Among 12 crystals of space group P4/mmm, the one with a transverse speed of sound of 3.38 km/s, within 0.07 km/s, was sought. The transverse speed of sound was calculated for one candidate at a time at the PBE level with the unnamed plane-wave code.

For each candidate, the volume per atom obtained in earlier calculations is summarized in the table below.

| candidate | volume per atom (Å³) |
|---|---|
| Ni2AuSn | 14.96 |
| CuSnPF | 17.87 |
| Sn2AsP | 23.22 |
| K2TaVO6 | 12.21 |
| Y2BiSb | 30.77 |
| HfAl2PbO6 | 10.43 |
| FeCoNi2 | 11.10 |
| LaTi2AgO6 | 11.97 |
| Al2CoRh | 12.60 |
| LiZnCu2 | 12.70 |
| BaHfSO2 | 18.41 |
| SrSn2PbO6 | 13.94 |

Candidates were selected with the help of earlier results for crystals of space group P4/mmm, which show that a larger volume per atom mostly coincides with a lower transverse speed of sound.

Initially, Y2BiSb was calculated, and its transverse speed of sound was found to be 2.22 km/s. As the value was too low, Sn2AsP was taken next because of its smaller volume per atom of 23.22 Å³. A value of 2.41 km/s was obtained. The value being below the target, the next candidate was Ni2AuSn, which has a smaller volume per atom (14.96 Å³). It gave 1.84 km/s. The result for Ni2AuSn moved away from the target, contrary to the rule of thumb, which indicates that the volume per atom is not the only factor. The search was nevertheless continued. A crystal with a smaller volume per atom was required, since the result was too low. For HfAl2PbO6, with 10.43 Å³, the calculation yielded 3.72 km/s. A straight line through the last two results put the target at a volume per atom of about 11.25 Å³. Of the candidates left, FeCoNi2 came nearest, at 11.10 Å³, and gave 3.39 km/s. With this value, the crystal sought was found, and no further candidates were examined.